The question addressed here is at which biaxial strain in the (001) plane the density of C (diamond) comes to 3.36 g/cm³, allowing a deviation of 0.01 g/cm³. Calculations with RPBE, run in ABINIT, are used to answer it. Because runs are possible only at -1.6, -0.8, 0, +0.8 and +1.6 %, any setting outside this list lies beyond what the data set can address.

At 0 %, the starting point, the calculation yields 3.46 g/cm³.
The value so far was too high, and since stretching a crystal usually lowers its density, the search moved to +1.6 %, which gave 3.36 g/cm³.
That result lies close enough to the target of 3.36 g/cm³, and no further runs were needed.